# Setting the band gap of SiGe3 (P3m1) by thickness of a hydrogen-capped film with (11-20) faces

This memo tracks a search on SiGe3 (P3m1). The thickness of a hydrogen-capped film with (11-20) faces is varied until the band gap is 1.869 eV within 0.050 eV. All runs use PBE in VASP. The run grid is fixed at 6, 8, 10 and 12 Å. Points between these settings cannot be run.

Start at 12 Å. Result: 0.890 eV. The first run used a setting at the end of the range. Its result was too low. Only settings on one side remain. The next run uses 10 Å. It gives 1.122 eV. Still short of the target. We continue in the same direction to 6 Å and get 1.899 eV. The result is close enough to 1.869 eV. The search ends here, after three runs.

The table gives every run described above, in order of execution.

| thickness (Å) | band gap (eV) |
|---|---|
| 12 | 0.890 |
| 10 | 1.122 |
| 6 | 1.899 |